The aim of this part of the work was to locate the biaxial strain in the (001) plane for which the density of In2HgSe4 (I-4) equals 5.94 g/cm³ within a tolerance of 0.01 g/cm³. The calculations were carried out with PET-MAD-S 1.6 in UPET. Since runs are possible only at -1.5, -0.75, 0, +0.75 and +1.5 %, the answer is restricted to these values.

Starting at +0.75 %, we obtain 5.98 g/cm³. It is known that stretching a crystal usually lowers its density. As the current result was too high, this pointed to +1.5 % as the next setting, and the run there gave 5.94 g/cm³. This value lies within the tolerance, so the search was complete after two runs.